### Selecting from crystals of two elements by shear modulus

We look among 9 crystals of two elements for one with a shear modulus of 44.7 GPa, within 5.0 GPa. The shear modulus is calculated for one candidate at a time, with PBE in the unnamed plane-wave code.

The mean nearest-neighbour distance of the candidates, from earlier calculations, is listed below.

| candidate | structure | mean nearest-neighbour distance (Å) |
|---|---|---|
| Ga2O3 | R-3c | 1.95 |
| ScSb | rock salt | 2.94 |
| TaBe12 | I4/mmm | 2.16 |
| FeIr3 | Cu3Au type | 2.70 |
| ScPt | CsCl type | 2.86 |
| Li2In | Cmcm | 2.83 |
| In3O4 | Fd-3m | 2.23 |
| WPb2 | P6_422 | 2.99 |
| Si9Ge5 | R3m | 2.39 |

Earlier results for crystals of two elements show that a larger mean nearest-neighbour distance mostly goes with a lower shear modulus. This guides the choice.

First, Si9Ge5: the shear modulus is 57.5 GPa.

Since the value is too high, we try FeIr3. Its mean nearest-neighbour distance of 2.70 Å is larger. The result is 161.9 GPa.

FeIr3 breaks the rule of thumb. Its result lies further from the target. Other factors besides mean nearest-neighbour distance matter. The search continues. Since the value is too high, we try ScSb. Its mean nearest-neighbour distance of 2.94 Å is larger. The result is 35.0 GPa.

Linear estimate: a mean nearest-neighbour distance of about 2.92 Å. Nearest remaining candidate: ScPt, at 2.86 Å. Result: 41.9 GPa.

The result is close enough to 44.7 GPa, so this is the crystal looked for.